Using SevenNet 0.13.0 with SevenNet-l3i5, candidates from 12 crystals that contain germanium are calculated one by one until one has a maximum zone-centre phonon frequency without LO shift of 187.5 cm⁻¹ within 20.0 cm⁻¹.

Listed below is the volume per atom for each candidate, taken from earlier calculations.

```
candidate,structure,volume per atom (Å³)
Ge3Sn3N8,R3,13.647
PdRu3Si2Ge2,Pm,14.770
GeC,Pnnm,12.886
ZrGe2S2O4,P1,18.425
Zn2GeSnO6,R3,10.852
Ge3Sb4,P31c,31.851
V2CdGeO6,R3,12.264
Ni2Pd2SiGe3,Pm,14.897
Sr6SiGeO2,P4/mmm,26.237
LaLuMgGe2,Cmmm,23.673
LiPtGe2,Pnnm,16.281
HfTiGe2,P2_1/m,17.399
```

Among crystals that contain germanium, earlier results show that a larger volume per atom mostly goes with a lower maximum zone-centre phonon frequency without LO shift, and the choice follows this. For Ge3Sn3N8, the first candidate, the maximum zone-centre phonon frequency without LO shift is 757.1 cm⁻¹. With the value too high, Sr6SiGeO2 is tried next for its larger volume per atom of 26.237 Å³. Result: 290.5 cm⁻¹. Too high. Turning to a larger volume per atom, the next candidate is Ge3Sb4 (31.851 Å³), which gives 185.4 cm⁻¹. This is the crystal that was looked for. It meets 187.5 cm⁻¹, and the search needed three runs.